The task is to find, among 11 tin-doped crystals, one with a substitution energy of 1.634 eV within 0.100 eV. The substitution energy is calculated with SevenNet-0 in SevenNet 0.13.0, candidate by candidate.

For each candidate, the change in volume per atom from earlier calculations is listed below.

\begin{tabular}{lrrr}
\hline
candidate & crystal structure & defect & change in volume (\%) \\
\hline
AlInO3 & R32 & Sn-doped, cell of 40 atoms & 0.127 \\
AlIn5N6 & Cm & Sn-doped, cell of 36 atoms & -0.289 \\
ScGaN2 & P3m1 & Sn-doped, cell of 36 atoms & 1.243 \\
ScPd3 & Cu3Au type & Sn-doped, cell of 32 atoms & 1.162 \\
Al2Cu & antifluorite & Sn-doped, cell of 24 atoms & 2.246 \\
TiAlO3 & R-3 & Sn-doped, cell of 40 atoms & 2.494 \\
TaMoN2 & P-3m1 & Sn-doped, cell of 36 atoms & 1.352 \\
ZrP2S6 & P4\_2/m & Sn-doped, cell of 36 atoms & 7.670 \\
Ga2Te5 & I4/m & Sn-doped, cell of 28 atoms & 1.349 \\
Ga5As4P & R3m & Sn-doped, cell of 30 atoms & 1.168 \\
YGaO3 & Pnma & Sn-doped, cell of 40 atoms & 2.245 \\
\hline
\end{tabular}

Earlier results for tin-doped crystals show that those with a larger change in volume per atom mostly have a higher substitution energy. This guides the choice.

Run 1, Sn-doped TiAlO3: 4.593 eV.

Too high. We move to a smaller change in volume per atom and take Sn-doped AlInO3 (0.127 %), which gives 0.431 eV.

Linear estimate from the last two results: change in volume per atom about 0.811 %. Nearest remaining: Sn-doped ScPd3, with 1.162 %, giving 0.050 eV.

Sn-doped ScPd3 goes against the expected trend and lands further from the target, so more than change in volume per atom matters here. The search continues. Since the value is too low, we pick Sn-doped YGaO3, whose change in volume per atom is larger at 2.245 %. The result is 1.696 eV.

The target of 1.634 eV is met, and the search ends with this crystal.